**Finding a crystal with a target longitudinal speed of sound among crystals that contain oxygen**

Among 9 crystals that contain oxygen, we look for a longitudinal speed of sound of 7.00 km/s within 0.05 km/s, calculating one candidate after another with SevenNet-l3i5 in SevenNet.

The table below lists the mean atomic mass of each candidate, which is already known:

```
candidate,structure,mean atomic mass (u)
NaNb4O5F,P4/mmm,45
Ba2CeNbO6,P4/mmm,60
ZnIn2SiO6,R-3,42
TiAlO3,R3c,25
MgCdSn2O6,R3,47
ZnCuO2,I4_1/amd,40
LuSc2AlO6,R3,39
ZrHf2SnO8,Cmmm,58
Mg4ZrHfO8,C2/m,35
```

For crystals that contain oxygen, earlier results link a higher mean atomic mass to a lower longitudinal speed of sound in most cases. Candidates are picked with this in mind.

We begin with TiAlO3, which gives 8.68 km/s. To bring the value down, the next candidate has a higher mean atomic mass. This is NaNb4O5F at 45 u, giving 6.35 km/s. The straight line through the last two results reaches the target at a mean atomic mass of about 39 u. Next is LuSc2AlO6, whose mean atomic mass of 39 u is nearest, and the result is 6.97 km/s. This is within the tolerance, so this crystal is the one sought.